## On the biaxial strain in the (001) plane required for a given mean nearest-neighbour distance of SnPbO2 (P4/nmm)

To find the biaxial strain in the (001) plane at which SnPbO2 (P4/nmm) has a mean nearest-neighbour distance of 2.3345 Å (within 0.0010 Å), I ran a series of PBE+D3(BJ) calculations in SIESTA 5.4.2. No settings other than -1.6, -0.8, 0, +0.8 and +1.6 % can be used for the runs.

At 0 %, the calculation gives 2.3202 Å. Because stretching a crystal usually moves its atoms apart, and the current value is too low, the appropriate next step is +0.8 %. The run there gives 2.3277 Å. Linearly, the target would be reached at about +1.53 %. The nearest setting available is +1.6 %, and it yields 2.3352 Å. This meets the target within the tolerance. The search is complete after three runs.